## AlAgO2 (R3m): adjusting pressure to reach a given lattice parameter a

We looked for the pressure that brings the lattice parameter a of AlAgO2 (R3m) to 2.8913 Å (tolerance 0.0020 Å), calculating with PBE in Quantum ESPRESSO 7.5. The settings open to us are limited to 0, 1.5, 3 and 4.5 GPa.

We started at 1.5 GPa, which gives 2.8874 Å.

Because pressure usually shortens the lattice parameters, a result that is too low calls for a move towards 0 GPa. That run gives 2.8971 Å.

No available setting hits 2.8913 Å closely enough. It sits between the values for the neighbouring settings 0 GPa and 1.5 GPa, with 1.5 GPa the closer at 2.8874 Å. A linear estimate between the two reaches the target at about 0.9 GPa.